Al2Ni (I4/mmm): shear strain between [001] and [100] required for a target Fermi velocity

We seek the shear strain between [001] and [100] at which the Fermi velocity of Al2Ni (I4/mmm) reaches 7.760 ×10⁵ m/s within 0.020 ×10⁵ m/s, using calculations with PBEsol in Elk. The accessible settings are limited to 0, +2.25, +4.5 and +6.75 %.

Starting at 0 %, the result is 7.924 ×10⁵ m/s. The value from the first run, made at an extreme setting, exceeds the target. The search therefore moves to the settings on one side, starting with +2.25 %, which gives 7.898 ×10⁵ m/s.

Continuing in the same direction to +6.75 % gives 7.438 ×10⁵ m/s, as the last step was not large enough. A straight line through the last two runs reaches the target at about +3.6 %. The nearest available setting, +4.5 %, gives 7.755 ×10⁵ m/s. The result matches the target of 7.760 ×10⁵ m/s within tolerance, and no further runs are needed.